Candidates among crystals of four elements with a prescribed Debye temperature

A crystal with a Debye temperature of 187.89 K, to within 10.00 K, is to be found among 12 crystals of four elements. Each candidate is calculated in turn with SevenNet-l3i5 in SevenNet 0.13.0.

For each candidate, the mean nearest-neighbour distance had already been calculated. These values are collected in the table below.

| candidate | structure | mean nearest-neighbour distance (Å) |
|---|---|---|
| NaHf2BiO6 | Fm-3m | 2.225 |
| MnCoPd3Pt3 | P-4m2 | 2.751 |
| Ni3IrSi3Ge | Pm | 2.335 |
| LaTaSi2O8 | I-4m2 | 1.752 |
| HfVCN | R3m | 2.149 |
| BaSrHf2O6 | Pmc2_1 | 2.215 |
| Th4As3PTe4 | I-42m | 3.074 |
| ZrNb2Pb3O9 | Pm | 2.146 |
| Zn2Cd2Se3S | Pm | 2.485 |
| ZnCu2SiO4 | P-3m1 | 1.880 |
| Hf3Nb3Al2C4 | P3m1 | 2.342 |
| Y2ZrHfO7 | Imma | 2.138 |

In the earlier results for crystals of four elements, the Debye temperature was mostly lower for crystals whose mean nearest-neighbour distance is larger. This trend guided the order in which candidates were examined. The first candidate is Zn2Cd2Se3S, and its Debye temperature comes out as 206.00 K. A crystal with a larger mean nearest-neighbour distance is required, as the last value is too high. MnCoPd3Pt3, whose mean nearest-neighbour distance is 2.751 Å, yields 312.13 K. The result for MnCoPd3Pt3 does not follow the rule of thumb and lies further from the target. Other factors besides the mean nearest-neighbour distance evidently play a part. The search continues. With the result too high, Th4As3PTe4 is taken next, as its mean nearest-neighbour distance of 3.074 Å is larger. It gives 182.03 K. The target of 187.89 K is matched within the tolerance by this crystal, and the search was closed after three runs.